Our question is which of 11 crystals that contain copper has a formation energy of -1.7821 eV/atom, allowing a tolerance of 0.0800 eV/atom. We calculate the formation energy with PBEsol in Quantum ESPRESSO, one candidate after another.

For each candidate we also know the mean nearest-neighbour distance from previous calculations. These values are collected in the following table.

\begin{tabular}{lrr}
\hline
candidate & structure & mean nearest-neighbour distance (Å) \\
\hline
Cs4CuRhC4 & P-3m1 & 2.204 \\
CaCuO2 & P4/mmm & 2.052 \\
LiCu2F6 & P321 & 1.881 \\
CuSbTe2 & P3m1 & 2.646 \\
CdCu2GeS4 & Ama2 & 2.285 \\
MgCuPI & Pmm2 & 2.418 \\
ZnCr4CuO8 & I-4m2 & 1.952 \\
GaCuSO & P3m1 & 2.100 \\
Li2TlCuS2 & P-6m2 & 2.699 \\
TaCu & CsCl type & 2.665 \\
Co2NiCu2 & Immm & 2.446 \\
\hline
\end{tabular}

To choose among the candidates, we rely on earlier results for crystals that contain copper. In those, a larger mean nearest-neighbour distance has mostly been accompanied by a higher formation energy. For CdCu2GeS4, the first candidate, the result is -0.3470 eV/atom. The result is too high. Following our rule, we turn to LiCu2F6, which has a smaller mean nearest-neighbour distance of 1.881 Å, and obtain -1.7506 eV/atom. So this is the crystal we were looking for, with a result close enough to -1.7821 eV/atom. The search took two runs.